The question is which of 14 crystals that contain phosphorus has a density of 5.2 g/cm³, to within 0.1 g/cm³. We answer it with PET-OMAD-S+D3(BJ) calculations in UPET, one candidate at a time. The table collects the mean atomic mass of the candidates, which we know before starting.

```
candidate      structure  mean atomic mass (u)
Al5GaAs2P4            Cm                    40
Al5InP6               Cm                    36
AlInP2            Pmc2_1                    51
LiZnP       half-Heusler                    34
AlIn2AsP2           P3m1                    66
Al3SbP2             P3m1                    44
GaInP2             P-4m2                    62
Ga5As4P              R3m                    68
Zn2SiGeP4            I-4                    44
Al5AsP4              I-4                    33
Ga4As3P               Pm                    67
Al2Ga2AsP3          Amm2                    45
Al2AsP              P3m1                    40
In4SbAs2P          P-42m                    95
```

For crystals that contain phosphorus, earlier results link a higher mean atomic mass to a higher density in most cases, which directs the search. We start with Zn2SiGeP4, whose density comes out at 4.0 g/cm³. To bring the value up, we select Ga4As3P, whose mean atomic mass of 67 u is higher, and obtain 5.2 g/cm³. This meets the target: Ga4As3P gives 5.2 g/cm³, and the search takes two runs.